### Screening of films with (110) faces that contain phosphorus for a target electron affinity

Sought: a crystal, out of 9 films with (110) faces that contain phosphorus, whose electron affinity is within 0.10 eV of 4.12 eV. Method: r2SCAN. Program: the unnamed code. One candidate per run.

Values of the mean nearest-neighbour distance from earlier calculations are given for each candidate in the table below.

```
candidate         crystal structure                     film  mean nearest-neighbour distance (Å)
In5Sb3P2(110)                     –   12 Å, P at the surface                               2.7010
CuP2(110)                    P2_1/c                    3.5 Å                               2.2262
GaP(110)                zinc blende                   13.6 Å                               2.3410
Sr2ZnAsP(110)                Cmc2_1                    4.1 Å                               2.5768
InP(110)                zinc blende                   16.9 Å                               2.5399
In2PN(110)                        –    8 Å, N at the surface                               2.2654
NbP(110)                     I4_1md                    8.2 Å                               2.4762
Be5Sn5Sb4P6(110)                  –  10 Å, Sb at the surface                               2.2820
Ba4P2O(110)                    Cmce                   13.0 Å                               2.8157
```

The selection uses a trend seen in earlier results for films with (110) faces that contain phosphorus: a larger mean nearest-neighbour distance mostly comes with a smaller electron affinity.

1. CuP2(110) is taken first. Result: 4.55 eV.
2. The value is above the target. The next candidate, Be5Sn5Sb4P6(110), has a larger mean nearest-neighbour distance (2.2820 Å) and gives 4.17 eV.

With a deviation from 4.12 eV inside the tolerance, this crystal is the one sought.